### Progress report: searching crystals of four elements for a chosen bulk modulus

Among 10 crystals of four elements, we want one with a bulk modulus of 74 GPa, accepting a deviation of up to 8 GPa. The candidates are run one by one with PET-MAD-S 1.6 in UPET 0.3.1. Previous calculations supply the mean nearest-neighbour distance of each candidate. They are summarised in the following table.

```
candidate,structure,mean nearest-neighbour distance (Å)
LiZnPTe4,I-4,2.5345
LaScInN3,I4mm,2.2194
AlGaIn4P6,Cm,2.4682
TaNbAs2P2,Cm,2.5219
Hf2SiGe3N8,Pm,1.8347
Mg2HgTe2S,P3m1,2.6732
ZrHfTi2N4,I-4m2,2.1722
Hf3Ti2NbC6,C2/m,2.2359
Mg4Cd5HgTe10,C222,2.8120
VWSiC,Pmm2,2.2255
```

We let earlier results guide the search. For crystals of four elements, those with a larger mean nearest-neighbour distance have mostly shown a lower bulk modulus.

The search begins with LiZnPTe4, with a bulk modulus of 22 GPa.

The target lies higher, so we went to a crystal with a smaller mean nearest-neighbour distance: AlGaIn4P6, at 2.4682 Å, which gives 69 GPa.

This crystal meets the target within the tolerance, so no further candidates were needed after two runs.